The search covers 12 crystals of space group R-3m that contain oxygen, looking for a Young's modulus of 68.26 GPa within 9.00 GPa. I calculated the Young's modulus for one candidate at a time, with SevenNet-0+D3(BJ) in SevenNet. The table below lists the formation energy for each candidate, as known from earlier calculations.

| candidate | formation energy (eV/atom) |
|---|---|
| LaY3Zr4O14 | -3.518 |
| Zr3Hf2O10 | -3.470 |
| Y4Zr3HfO14 | -3.548 |
| Y4HfSi3O14 | -3.314 |
| SnSiO4 | -1.848 |
| In4Si3GeO14 | -2.138 |
| Y4HfGe3O14 | -2.963 |
| TiSiO4 | -2.825 |
| La3YZr4O14 | -3.545 |
| RbKSn2O3 | -1.543 |
| Cs2CdS2O6 | -1.650 |
| Cs2CdTe2O6 | -1.419 |

For crystals of space group R-3m that contain oxygen, earlier results suggest a trend: the formation energy and the Young's modulus tend to move in opposite directions, so those with a higher formation energy mostly have a lower Young's modulus. This guides which one to pick.

The first candidate is LaY3Zr4O14, and its Young's modulus comes out at 204.36 GPa.

That is too high, so the next candidate should have a higher formation energy: In4Si3GeO14, with a formation energy of -2.138 eV/atom. It gives 225.76 GPa.

Against expectation, the result for In4Si3GeO14 is further from the target. The formation energy is evidently not the whole story, so the search continues. Since the result is too high, the next choice is Cs2CdTe2O6, with a higher formation energy of -1.419 eV/atom. The calculation gives 43.34 GPa.

From a linear estimate based on the last two results, a formation energy of about -1.517 eV/atom is needed. Among the remaining crystals RbKSn2O3, at -1.543 eV/atom, is nearest to that. It gives 39.34 GPa.

The rule of thumb did not hold for RbKSn2O3, whose value moved away from the target. The formation energy is only part of the picture, and the search goes on. Since the value falls short, the next candidate is SnSiO4, whose formation energy of -1.848 eV/atom is lower. The result is 69.43 GPa.

That is close enough to 68.26 GPa, so the search stops with this crystal.